The question is which of 15 films with (11-20) faces has a surface energy of 0.43 J/m², within 0.05 J/m². The surface energy is calculated one candidate at a time with PBE in VASP. For each candidate, the mean nearest-neighbour distance is already available from earlier calculations. These values are collected in the following table.

| candidate | crystal structure | film | mean nearest-neighbour distance (Å) |
|---|---|---|---|
| InBPN(11-20) | R3m | 8.5 Å | 1.774 |
| ZnSiP2(11-20) | P3m1 | 7.6 Å | 2.235 |
| ZnSiN2(11-20) | R-3m | 5.7 Å | 1.838 |
| InAuTe2(11-20) | P3m1 | 9.3 Å | 2.750 |
| MgZn4Te5(11-20) | R3m | 6.6 Å | 2.645 |
| NbVN2(11-20) | P3m1 | 6.2 Å | 1.898 |
| CsKBr2(11-20) | R-3m | 9.9 Å | 3.330 |
| Zn3Se2S(11-20) | P3m1 | 4.0 Å | 2.338 |
| SrTiNi2Sb2(11-20) | R3m | 8.6 Å | 2.513 |
| AlB2AsP2(11-20) | P3m1 | 5.2 Å | 2.026 |
| LuAlO3(11-20) | R3c | 7.9 Å | 1.910 |
| CdSiAs2(11-20) | R3m | 8.3 Å | 2.409 |
| NbMoCN(11-20) | P3m1 | 4.4 Å | 2.091 |
| In3NiAg(11-20) | P3m1 | 4.6 Å | 2.716 |
| In5As3P2(11-20) | R3m | 4.3 Å | 2.564 |

For films with (11-20) faces, earlier results link the mean nearest-neighbour distance and the surface energy. Where the mean nearest-neighbour distance is larger, the surface energy is mostly lower. This guides the selection.

1. We start with LuAlO3(11-20). The calculation gives 1.27 J/m².
2. Too high, so we move to a larger mean nearest-neighbour distance. The candidate is CdSiAs2(11-20), at 2.409 Å. The calculation yields 0.20 J/m².
3. From a linear estimate through the last two points, the target lies at a mean nearest-neighbour distance of about 2.302 Å. Zn3Se2S(11-20), at 2.338 Å, comes closest and returns 0.24 J/m².
4. The target is higher than this result. A candidate with a smaller mean nearest-neighbour distance is therefore chosen. ZnSiP2(11-20), at 2.235 Å, gives 0.45 J/m².

This crystal meets the requirement. The search ends after four runs.